Using PBEsol in VASP 6.6.1, we search for the biaxial strain in the (001) plane that gives Zr3Hf3O2 (C2) a strain normal to the plane of 0.9 %, within 0.2 %. At settings other than -2, -1, +1 and +2 %, no runs could be done.

The search begins at +1 %, and the result there is −0.7 %.

Up to this point the value was too low. It is known that a crystal that is stretched in a plane usually gets thinner across it, so the search moved to −2 % and obtained 1.7 %.

A straight line through the last two runs reaches the target at about −1.0 %. The nearest available setting is −1 %, which gives 0.8 %.

The difference from the target is within the tolerance, and the search was complete after three runs.